**Product of resistivity and mean free path across crystals that contain nitrogen and the search for a target value**

Among 12 crystals that contain nitrogen, I looked for one with a product of resistivity and mean free path of 6.38 ×10⁻¹⁶ Ω m² to within 0.40 ×10⁻¹⁶ Ω m². The calculations were done with PBEsol in the unnamed code, one candidate at a time.

Earlier calculations give the Fermi velocity for every candidate, as follows:

```
candidate  structure  mean Fermi velocity (×10⁵ m/s)
TiMoN2           R3m                           2.276
VMoN2           Imm2                           4.120
HfTiCN           R3m                           6.715
Mo2AsN         P-6m2                           4.536
HfTiN2        P4/mmm                           7.622
HfTiN2         P-6m2                           5.128
HfWCN           P3m1                           3.661
HfN        rock salt                          10.899
TiNbN2          Pmm2                           2.892
TaAlN2          P3m1                           3.157
Mo2PN          P-6m2                           4.025
ZrTaCN           R3m                           7.640
```

The choice was guided by earlier results for crystals that contain nitrogen, where those with a higher Fermi velocity mostly had a smaller product of resistivity and mean free path.

The first calculation, for VMoN2, gave 8.70 ×10⁻¹⁶ Ω m². The result lies above the target. The next candidate was HfTiN2 (P-6m2), with a higher Fermi velocity of 5.128 ×10⁵ m/s, and it gave 14.50 ×10⁻¹⁶ Ω m². With HfTiN2 (P-6m2), the result went the wrong way, which shows that the Fermi velocity doesn't decide everything. I continued the search. Since the result is above the target, I moved to a higher Fermi velocity and took ZrTaCN (7.640 ×10⁵ m/s), which gave 9.21 ×10⁻¹⁶ Ω m². Too high, so the search moved to a higher Fermi velocity. The next candidate, HfN with 10.899 ×10⁵ m/s, gave 6.51 ×10⁻¹⁶ Ω m². With 6.51 ×10⁻¹⁶ Ω m², HfN meets the target of 6.38 ×10⁻¹⁶ Ω m². In all, this took four runs.